Adjusting the strain along [110] under uniaxial stress to set the volume per atom of Mg2SiO4 (spinel)

In this section, the strain along [110] under uniaxial stress was sought at which the volume per atom of Mg2SiO4 (spinel) reached 9.152 Å³ to within 0.006 Å³. The runs were made with LDA in SIESTA. Only the settings -2.4, -1.6, -0.8 and 0 % were open to calculation.

At 0 %, the first calculation yielded 9.194 Å³.
The current result was too high. As stretching a crystal usually gives it more volume, the setting was moved to -1.6 %, where the value came out at 9.115 Å³.
By a linear estimate through the last two points, the target lay at about -0.85 %. At -0.8 %, the nearest setting that could be used, the result was 9.154 Å³.
The result was therefore close enough to the target of 9.152 Å³, and no further runs were made.